# Selecting crystals of three elements by effective hole mass

Among 14 crystals of three elements, the one sought has an effective hole mass of 1.327 mₑ, allowing 0.060 mₑ. Its effective hole mass is obtained candidate by candidate with r2SCAN in Quantum ESPRESSO. The geometries used here come from an earlier relaxation with PBEsol.

From earlier calculations, the minimum direct gap of every candidate is already known:

| candidate | minimum direct gap (eV) |
|---|---|
| ZnHgS2 (P2) | 0.9 |
| LiNbCl6 (R-3) | 2.6 |
| NbAlC2 (P6_3mc) | 0.6 |
| BaPS3 (P2_1/c) | 3.5 |
| ZrHfO4 (Pc) | 4.7 |
| HfZnN2 (I4_1/amd) | 1.8 |
| SrICl (half-Heusler) | 4.8 |
| RbK5I6 (C2/m) | 4.6 |
| MgMoN2 (P6_3/mmc) | 1.8 |
| NaAg3I4 (P-43m) | 2.2 |
| ZrTiO4 (Pmma) | 2.8 |
| BaNaP (P-62m) | 1.2 |
| KLiS2 (P3m1) | 1.7 |
| Sr3PCl3 (Pm-3m) | 1.9 |

Among crystals of three elements, a larger minimum direct gap has mostly gone with a larger effective hole mass in earlier results, and the search uses this to choose.

The first candidate is Sr3PCl3, with an effective hole mass of 0.446 mₑ. The value is below the target. A candidate with a larger minimum direct gap, ZrHfO4 at 4.7 eV, gives 1.828 mₑ. From a linear estimate the target lies near a minimum direct gap of 3.7 eV. Among the candidates left, BaPS3 at 3.5 eV is closest. It returns 1.311 mₑ. That value meets the target of 1.327 mₑ, so this crystal is the one looked for.